Target volume per atom of SrCeO3 (P3m1): scan over biaxial strain in the (0001) plane

The aim was to find the biaxial strain in the (0001) plane at which the volume per atom of SrCeO3 (P3m1) reached 16.013 Å³, within 0.010 Å³. This was answered with CHGNet 0.3.0 calculations in the chgnet package. Only the settings 0, +0.8, +1.6 and +2.4 % were available for the runs.

The run at 0 % came first and gave 15.811 Å³. The result up to this point was too low, and stretching a crystal usually gives it more volume. The search therefore went on with +0.8 %, which gave 15.910 Å³. A linear estimate from the last two runs put the target at about +1.63 %. The run was made at +1.6 %, the nearest available, and gave 16.014 Å³. The result fell within the tolerance, and no further runs were needed.